## Searching crystals that contain indium for a given maximum zone-centre phonon frequency without LO shift

The aim is to find, among 15 crystals that contain indium, a crystal whose maximum zone-centre phonon frequency without LO shift is 202 cm⁻¹ to within 20 cm⁻¹. Candidates were calculated one after another using PET-OMat-S+D3(BJ) in UPET.

Values of the bulk modulus from earlier calculations are available for all candidates and are shown in the table.

| candidate | bulk modulus (GPa) |
|---|---|
| Ga3In2N5 (R3m) | 148.12 |
| K2InAgF6 (Fm-3m) | 46.23 |
| Al2InAsP2 (Imm2) | 74.85 |
| GaInBP3 (P3m1) | 88.42 |
| In4Se3S (Cm) | 27.64 |
| GaIn5P6 (P3m1) | 67.31 |
| Al5InAs6 (C222) | 69.79 |
| InSe (C2/m) | 26.43 |
| Al2InSbAs2 (Imm2) | 59.61 |
| In5As3N2 (C2) | 73.74 |
| Ga5InP6 (P3m1) | 77.36 |
| Y2In3N5 (R-3m) | 165.36 |
| Sc2GaIn2N5 (R3m) | 188.12 |
| Sc4InN5 (I4/m) | 199.98 |
| Y2ScInN4 (C2/m) | 168.27 |

Earlier results for crystals that contain indium show that those with a higher bulk modulus mostly have a higher maximum zone-centre phonon frequency without LO shift. This tendency guides the choice of the next candidate. The first candidate is In4Se3S, whose maximum zone-centre phonon frequency without LO shift comes out as 268 cm⁻¹. To lower the result, a candidate with a lower bulk modulus is needed. InSe, at 26.43 GPa, gives 209 cm⁻¹. The result falls within the tolerance, so this crystal is the one that was looked for, and the search ends after two runs.